**The biaxial strain in the plane normal to [001] at which SnS2 (CdI2 type) reaches a set band gap**

The band gap of SnS2 (CdI2 type) depends on the biaxial strain in the plane normal to [001]. The aim is a value of 1.26 eV, within 0.02 eV. The runs use PBE+D3(BJ) in the unnamed plane-wave code. Calculations are available only at -2.63, 0, +0.93 and +1.78 %.

The search starts at +1.78 %. The result is 1.05 eV. A value that is too low came from the first run. That run used a setting at the end of the range. The remaining candidates all lie on one side. +0.93 % comes next. The result is 1.16 eV. The straight line through the last two points gives +0.16 %. The nearest possible setting is 0 %. There the value is 1.27 eV. The tolerance is met. The search took three runs in total.